For MgZn3O4 (P3m1), the biaxial strain in the (10-10) plane giving a mean nearest-neighbour distance of 1.961 Å, within 0.001 Å, was sought. The runs used rigid-ion Morse in LAMMPS. Runs were available for -2.25, -1.5, -0.75 and 0 %, and only for these.

Starting at 0 %, the calculation returned 1.967 Å. The value so far was too high. Because stretching a crystal usually moves its atoms apart, the next run used -1.5 %, which gave 1.961 Å. The result lay within the tolerance of the target, so no further runs were made.